**Films that contain zinc: picking a crystal by its band gap**

Which of 10 films that contain zinc has a band gap of 1.4 eV, within 0.1 eV? You calculate the band gap for one candidate at a time with PBE in VASP.

We start from known values. The next table gives the mean nearest-neighbour distance of each candidate from earlier work.

\begin{tabular}{lrrr}
\hline
candidate & crystal structure & film & mean nearest-neighbour distance (Å) \\
\hline
Mg4ZnPd(100) & C2/m & 5.0 Å & 2.793 \\
LiZnN(110) & – & 10 Å, Li at the surface & 2.069 \\
MgZnO2(100) & Pmn2\_1 & 6.6 Å & 1.927 \\
Mg3ZnO4(11-20) & P3m1 & 6.6 Å & 1.927 \\
Zn3Se2S(11-20) & P3m1 & 8.0 Å & 2.368 \\
ZnIn2(101) & I4/mcm & 6.5 Å & 2.872 \\
ZnCd2SeS2(010) & Imm2 & 4.1 Å & 2.410 \\
CdZnS2(11-20) & P3m1 & 8.0 Å & 2.361 \\
Zn3CdO4(10-10) & – & 11 Å, Cd at the surface & 2.003 \\
Zn3Cd2TeSe4(100) & Imm2 & 8.5 Å & 2.518 \\
\hline
\end{tabular}

Earlier results for films that contain zinc show that a larger mean nearest-neighbour distance mostly goes with a smaller band gap. We use this to choose the next candidate.

1. Zn3Se2S(11-20) comes first, with a band gap of 2.0 eV.
2. That is too high, so the next candidate has a larger mean nearest-neighbour distance: Zn3Cd2TeSe4(100), with 2.518 Å. It gives 1.4 eV.

With 1.4 eV, Zn3Cd2TeSe4(100) is close enough to 1.4 eV, and you stop after two runs.